Reaching a set mean nearest-neighbour distance in Zn2SeS (R3m) by changing the pressure

The question is at which pressure the mean nearest-neighbour distance of Zn2SeS (R3m) reaches 2.3375 Å, within 0.0010 Å. We answer it with PBEsol calculations in GPAW. The settings we can actually compute are 0, 1, 2 and 3 GPa, and no others.

At 3 GPa the result is 2.3188 Å. So far the result is too low. The physics helps here: pressure usually brings the atoms closer together. Following that, we run 1 GPa and obtain 2.3378 Å. The result matches 2.3375 Å within the tolerance, which ends the search after two runs. Between the runs, a setting of about 1.03 GPa would hit 2.3375 Å exactly.